Our aim was to identify, among 11 crystals that contain aluminium, a crystal with a maximum zone-centre phonon frequency without LO shift of 705 cm⁻¹ to within 20 cm⁻¹. Each candidate's maximum zone-centre phonon frequency without LO shift was calculated in turn with PBEsol in Quantum ESPRESSO 7.5. As a starting point, the mean nearest-neighbour distance of each candidate, obtained in earlier calculations, is given in the table below.

| candidate | mean nearest-neighbour distance (Å) |
|---|---|
| Al2GaBSb4 (Pmm2) | 2.536 |
| Ti2AlMo (Heusler) | 2.721 |
| AlGaIn2O4 (P-3m1) | 2.038 |
| Al5GaN6 (P31m) | 1.896 |
| TiAl (P4/mmm) | 2.796 |
| Al2Co (antifluorite) | 2.425 |
| ScAl3 (Cu3Au type) | 2.877 |
| AlGa2N3 (P6_3mc) | 1.920 |
| CsAlS2 (Fd-3m) | 2.690 |
| GaAlAs2 (P3m1) | 2.453 |
| NbAl (Cmmm) | 2.799 |

For crystals that contain aluminium, previous results indicate that the maximum zone-centre phonon frequency without LO shift tends to be lower where the mean nearest-neighbour distance is larger, and the choice of the next candidate followed this trend.

1. The first candidate was GaAlAs2, whose maximum zone-centre phonon frequency without LO shift came out as 356 cm⁻¹.
2. This is too low, so we turned next to a crystal with a smaller mean nearest-neighbour distance, namely Al5GaN6, whose mean nearest-neighbour distance is 1.896 Å. It gave 723 cm⁻¹.

This is the crystal that was sought, so the search ended here after two runs.